Selection among crystals that contain strontium by density

To identify which of 13 crystals that contain strontium has a density of 5.497 g/cm³ within 0.200 g/cm³, we compute the density of individual candidates sequentially with PBE in the unnamed code.

For every candidate, the mean atomic mass is available beforehand and is summarized in the table.

```
candidate,structure,mean atomic mass (u)
Sr2HfPbO6,P4/mmm,65.7
SrCa2Cu3O6,Cmmm,37.9
SrZrAg2Te4,Cmm2,113.1
Sr4Ti3O10,I4/mmm,38.5
KSrCO3F,P-6m2,29.4
SrSnO3,I4/mcm,50.9
SrHfFe2O6,P4/mmm,47.4
SrCaO2,R-3m,39.9
SrTi2SnO6,I-42m,39.8
Sr2ZrHfO6,P4/mmm,54.1
Sr3CaSi8,R32,44.0
Sr2ZrSnO6,P4/mmm,48.1
BaSrCd4Sb4,P2/m,116.2
```

Earlier results for crystals that contain strontium show that those with a higher mean atomic mass mostly also have a higher density. This tendency guides the choice of candidates.

We begin with SrSnO3, for which the density comes out as 6.163 g/cm³.

The result being too high, the search proceeds to SrCa2Cu3O6, whose mean atomic mass of 37.9 u is lower. It returns 5.013 g/cm³.

Drawing a straight line through the last two points, the target corresponds to a mean atomic mass near 43.4 u. Of those left, Sr3CaSi8 is closest at 44.0 u, and its result is 3.164 g/cm³.

Contrary to the rule of thumb, Sr3CaSi8 moved the result away from the target. Evidently the mean atomic mass does not account for everything, and the search goes on. With the result too low, Sr2ZrSnO6 is selected for its higher mean atomic mass (48.1 u). Its calculated value is 5.629 g/cm³.

This identifies the crystal sought, and no further candidates need to be examined.